# The thickness of a film with (10-10) faces at which InAs (wurtzite) reaches a target ionisation energy

At which thickness of a film with (10-10) faces does the ionisation energy of InAs (wurtzite) reach 4.862 eV, within 0.004 eV? PBEsol calculations in the unnamed code answer this. Only 7.5, 11.2, 14.9 and 18.7 Å are available as settings for the runs.

The first run, at 18.7 Å, gives 4.848 eV. The first run uses the extreme setting and gives a value that is too low. Only settings on one side remain, so the search moves to 14.9 Å, which gives 4.861 eV. This matches the target 4.862 eV within the tolerance, so no further run is needed. The search uses two runs.